It is asked at which strain along [001] under uniaxial stress the mean nearest-neighbour distance of Co2MoB4 (Immm) reaches 1.9304 Å, within 0.0010 Å. The question is answered by calculations with PET-OMat-S in UPET. The settings open to calculation are restricted to -3, -2, -1 and 0 %.

A value of 1.9373 Å results from the first run, at 0 %.

The value obtained so far is too high. Since stretching a crystal usually moves its atoms apart, the next run is made at −2 %, which gives 1.9232 Å.

If the last two runs are joined by a straight line, the target is reached at about −1.0 %. The nearest setting that can be used is −1 %, where the value is 1.9301 Å.

The deviation from the target of 1.9304 Å is within the tolerance, so the search stops here, after three runs in all.